The question was at which share of W replaced by Mo the density of WC (WC type) would be 8.59 g/cm³, with a tolerance of 0.30 g/cm³. It was answered by runs with PET-MAD-S 1.6 in UPET 0.3.1. The available settings were limited to 0, 33.3, 66.7 and 100 %, and no runs were made at other values.

The search began at 33.3 %, where the calculation gave 13.19 g/cm³. The value lay above the target. Since a single run gave no direction, a second was made at 66.7 %, giving 10.92 g/cm³.

The direction was right but the step too short, and a run further on, at 100 %, followed, giving 8.63 g/cm³. This lay within the tolerance, and no further settings were tried.